### Biaxial strain in its plane as a control on the minimum direct gap of ZnCdCl4 (single layer)

At which biaxial strain in its plane does the minimum direct gap of ZnCdCl4 (single layer) come to 3.883 eV, within 0.010 eV? We answer this with PBE calculations in FLEUR MaX-R8.1. Runs are available at 0, +1.2, +2.4 and +3.6 % and at no other setting.

The first run, at +3.6 %, gives 3.792 eV. The opening run at the edge of the range returns a value below the target. That leaves settings on one side only, and +2.4 % comes next, with a result of 3.881 eV. With this the search reaches 3.883 eV within the tolerance and stops.